To find which of 12 crystals that contain cobalt reaches a maximum zone-centre phonon frequency without LO shift of 853 cm⁻¹ (within 20 cm⁻¹), I calculated candidates one after the other using PET-OMat-S in UPET 0.3.1. Here is the mean nearest-neighbour distance for each candidate, taken from earlier calculations:

| candidate | structure | mean nearest-neighbour distance (Å) |
|---|---|---|
| Al6Co2CuIr3 | P-3m1 | 2.55 |
| CdCoC2S6 | R-3 | 1.88 |
| Co5AuSn6 | P-3m1 | 2.56 |
| Co6AsP | C2 | 2.26 |
| FeCo2Ni | P2/m | 2.49 |
| Ta4Co4NiRu | P4/mmm | 2.61 |
| Fe2CoPt5 | I4/mmm | 2.72 |
| MnFe2Co | R-3m | 2.45 |
| InCo3O6 | R3 | 1.93 |
| Al5Co3Ir2 | P-6m2 | 2.58 |
| NbCo2Ag | Heusler | 2.62 |
| Co2Ni2SiGe3 | Pm | 2.33 |

The guide here was a trend from earlier results for crystals that contain cobalt, in which a larger mean nearest-neighbour distance mostly comes with a lower maximum zone-centre phonon frequency without LO shift.

1. Starting with Al6Co2CuIr3, I got a maximum zone-centre phonon frequency without LO shift of 341 cm⁻¹.
2. To bring the value up, I chose CdCoC2S6, with a smaller mean nearest-neighbour distance of 1.88 Å, and it gave 853 cm⁻¹.

Since this is within the tolerance, this crystal is the answer, found after two runs.